Finding the right share of Mg replaced by Cd for a chosen volume per atom in MgZnO2 (Pmmm)

The goal is a volume per atom of 9.55 Å³ for MgZnO2 (Pmmm), give or take 0.09 Å³. The question is what share of Mg replaced by Cd gets there. We use PBEsol calculations in VASP 6.6.1 to find out. Runs were possible at a fixed set of settings only. These were 0, 33.3, 66.7 and 100 %.

We start at 66.7 %. The result is 10.94 Å³. That is too high. One run does not show which way to go, so we try 33.3 %. It gives 10.27 Å³. The value moved toward the target but stopped short. The next run, at 0 %, gives 9.55 Å³. The target is reached at 0 %, where the result is 9.55 Å³.